This study searches 13 crystals that contain aluminium for an effective hole mass of 0.22 mₑ within 0.03 mₑ. Each candidate is evaluated in turn with LDA as implemented in VASP. The geometries used here were obtained from earlier relaxations with PBE+D3(BJ). Earlier calculations provide the band gap for every candidate, as summarised in the following table.

| candidate | structure | band gap (eV) |
|---|---|---|
| Al8Te3Se3S2 | P3m1 | 0.62 |
| AlGaTe2 | P3m1 | 0.31 |
| AlS | P6_3mc | 1.30 |
| Al3Ga5Se6S2 | P3m1 | 0.88 |
| ZnAl2P2I2 | Fmm2 | 0.64 |
| Al2SeS | P-6m2 | 1.09 |
| Al3GaTeSe3 | Cm | 0.91 |
| AlGa9In2Se12 | P31m | 0.62 |
| AlGaIn2TeSe3 | Cm | 0.46 |
| Al2SeS | Cm | 1.14 |
| Al2Ga9InSe12 | P31m | 0.77 |
| AlB5N6 | R32 | 3.67 |
| AlAgCl4 | C2/m | 2.69 |

Previous results for crystals that contain aluminium reveal a positive correlation: those with a larger band gap mostly exhibit a larger effective hole mass. This informs the order of evaluation.

Al2SeS (P-6m2) is calculated first and gives 0.47 mₑ.

The result is above the target, so Al2Ga9InSe12, with a smaller band gap of 0.77 eV, is calculated next and gives 0.21 mₑ.

Agreement with 0.22 mₑ is achieved within the tolerance, identifying this crystal as the one sought.